The task is to tune the pressure for Sr2CoWS6 (Fm-3m) until its maximum atomic spin moment is 0.964 μB, give or take 0.020 μB. Each run is a PBE calculation in VASP. Only 0, 2, 4 and 8 GPa can be used as settings.

The first run is at 0 GPa. It gives 1.205 μB.

The first run used the setting at one end of the range, and its value came out too high. Only settings on one side remain, so 4 GPa is next. It gives 0.952 μB. The tolerance is met, and no further run is needed.